For Tl3PBr6 (Fm-3m), the pressure is sought at which its mean nearest-neighbour distance comes to 2.91 Å, within 0.01 Å, by means of PBE calculations performed with GPAW. Calculations are available only at 0, 0.5, 1 and 1.5 GPa, so the answer can be given only in terms of these settings.

A first calculation at 0.5 GPa gives a value of 2.89 Å. The value obtained so far is too low, and since pressure usually brings the atoms closer together, the next run was placed at 0 GPa, which gave 2.91 Å. This lies within the tolerance of the target, and the search therefore ends here.